Goal: find among 14 crystals that contain ruthenium one with a density of states near the Fermi level of 0.5 states/eV per atom within 0.1 states/eV per atom. Candidates are calculated one after another using PW91 in SIESTA. The input structures had been relaxed with PBE first.

Known mean atomic mass of each candidate:

```
candidate    structure  mean atomic mass (u)
CoPdRu2         P4/mmm                  91.9
Fe2Ni3Pd2Ru       Pmm2                  75.2
Ta2NbRu3        P4/mmm                 126.3
Ca2NbRuO6       P4/mmm                  37.0
NiAg2Ru            R3m                  93.9
TiNb3Ru5Mo          Pm                  92.8
Sr2HfRuO6         I4/m                  55.1
CoRuSi4         P4/mmm                  45.4
NiRu              R-3m                  79.9
IrRuSi4           R-3m                  67.6
RuSi         CsCl type                  64.6
NiCu2Ru            R3m                  71.7
Co5Ru3           P-6m2                  74.7
RuMoN2        P6_3/mmc                  56.3
```

Known trend for crystals that contain ruthenium: mean atomic mass and density of states near the Fermi level mostly rise together. The choice of candidates follows this.

Candidate 1 is NiAg2Ru. The calculated density of states near the Fermi level is 1.0 states/eV per atom. Too high. So the next pick has a lower mean atomic mass. IrRuSi4, with 67.6 u, gives 0.5 states/eV per atom. This is the crystal that was looked for. The search ends here.